To find the share of Ge replaced by Si at which PdGe (Pnma) had a lattice parameter c of 6.3133 Å, within 0.0070 Å, a series of WC calculations was run in SIESTA. Runs were possible at 0, 25, 50, 75 and 100 % and at no intermediate or further settings.

Starting at 75 %, the first result was 6.2290 Å. The value was too low. Since one run alone did not show which way to go, a second run followed at 50 %, giving 6.2590 Å. Drawing a straight line through the last two results placed the target near 5 %. The closest setting available was 0 %, and it gave 6.3169 Å. This met the target within the tolerance, which concluded the search.